## Dependence of the volume per atom of Ti2TaVS8 (Cmm2) on biaxial strain in the (100) plane

For Ti2TaVS8 (Cmm2), the aim is a volume per atom of 18.92 Å³ within 0.03 Å³, reached by varying the biaxial strain in the (100) plane. The runs use PBEsol in VASP 6.6.1. Runs can be carried out at 0, +0.5, +1 and +1.5 %, and at no other setting.

The search begins at 0 %, where the result is 18.67 Å³. The value obtained so far is too low. Since stretching a crystal usually gives it more volume, the next run uses +1 %, which gives 18.99 Å³.

The runs at 0 % and +1 % enclose the target. An intermediate setting, +0.5 %, gives 18.83 Å³. The search concludes without success. The target of 18.92 Å³ lies between the values for the adjacent settings +0.5 % and +1 %, and both miss it by more than the tolerance. The closer value, 18.99 Å³, belongs to +1 %. A linear estimate puts the required setting at about +0.78 %.